For WMoO6 (single layer), the biaxial strain in its plane is sought at which the effective hole mass comes to 1.25 mₑ, with a tolerance of 0.01 mₑ. Each run is an LDA calculation in SIESTA. The geometries had been optimized with PBEsol prior to the calculations reported here. Calculations are available only at 0, +0.8, +1.6 and +2.4 %.

The initial run is made at 0 % and gives 1.16 mₑ. A value that is too low at the extreme setting of the range leaves only one direction open. The search continued with +1.6 % and obtained 1.20 mₑ. The result approached the target but did not reach it. A further step to +2.4 % gives 1.25 mₑ. The result is close enough to 1.25 mₑ to lie within the tolerance, so the search stops here.